C-axis Drude plasma energy of Li (bcc) as a function of biaxial strain in the (001) plane

Calculations with r2SCAN in the unnamed code are used to identify the biaxial strain in the (001) plane that brings the c-axis Drude plasma energy of Li (bcc) to 6.92 eV, within 0.01 eV. The set of permitted settings comprises -1.6, -0.8, +0.8 and +1.6 % and nothing beyond these.

At -0.8 %, the first run produces a value of 6.94 eV.

As the value is too high and the direction of change is not yet known, a second run at -1.6 % is performed, with a result of 6.92 eV.

This value lies within the tolerance, and the search concludes.